Among 15 crystals of four elements, one is to be found whose elastic constant C12 equals 39.7 GPa within a tolerance of 5.0 GPa. The candidates are calculated one after another, with MACE-MPA-0 in MACE.

The volume per atom of each candidate is known from earlier calculations and is listed in the table below.

```
candidate	volume per atom (Å³)
CaMgTi2P4 (P4/mmm)	18.0
SrZn2SbAs (P3m1)	25.5
CaHfMoO6 (P312)	13.8
Be2SiSnP4 (I-4)	18.3
LiTi4CuAg2 (P4mm)	16.7
ZrHf2NbO8 (P-42m)	11.3
Y2MnCoO6 (P-6m2)	12.9
MnZn2Al2Ni3 (P4/mmm)	12.4
ZrHfTi2N4 (P4/mmm)	10.9
Fe4Co4CN (P4/mmm)	10.4
Sc2GaInO6 (P-6m2)	12.4
GaInAgPt (F-43m)	18.3
Mn6InAuC2 (P4/mmm)	12.6
MgGeSbN (P3m1)	21.2
AlGaIn2Sb4 (P-42m)	32.8
```

Earlier results for crystals of four elements show that those with a larger volume per atom mostly have a lower elastic constant C12. This is used to guide the choice of the next candidate.

MnZn2Al2Ni3 is calculated first. The result is 104.4 GPa.

As the result is too high, GaInAgPt is taken next, its volume per atom of 18.3 Å³ being larger. The calculation gives 101.9 GPa.

A value above the target calls for a crystal with a larger volume per atom. The choice falls on SrZn2SbAs (25.5 Å³), which yields 30.8 GPa.

This is too low, so a crystal with a smaller volume per atom is taken next: MgGeSbN, whose volume per atom is 21.2 Å³. It gives 39.5 GPa.

The search is concluded here, as this crystal gives the required value.